To find the biaxial strain in the (001) plane that brings the in-plane stress of Al2GaAs3 (I-4m2) to -0.858 GPa (tolerance 0.200 GPa), we ran a series of GFN1-xTB calculations in tblite. Only the settings -2, -1, +1 and +2 % are accessible in the present set of runs.

The first run, at +1 %, gives 0.737 GPa. At this stage the result was too high. It is known that more stretching needs more tensile stress, so -2 % was chosen next, giving -1.738 GPa.

Linear estimation from the last two results places the target near -0.9 %, so we ran -1 %, which yields -0.827 GPa. No further settings were tried, as this value falls within the tolerance. The search thus required three runs.